At which strain along [11-20] under uniaxial stress does the uniaxial stress of GaInSe2 (P3m1) come to -2.509 GPa, within 0.200 GPa? Calculations with PET-MAD-S 1.6+D3(BJ) in UPET 0.3.1 answer this. At present, the runs are limited to -3, -1.5, +1.5 and +3 %.

A first calculation at +1.5 % yields 0.991 GPa. The value so far is too high. Since more stretching needs more tensile stress, the next run uses -3 %, which gives -2.463 GPa. That result is close enough to -2.509 GPa, and the search stops after two runs.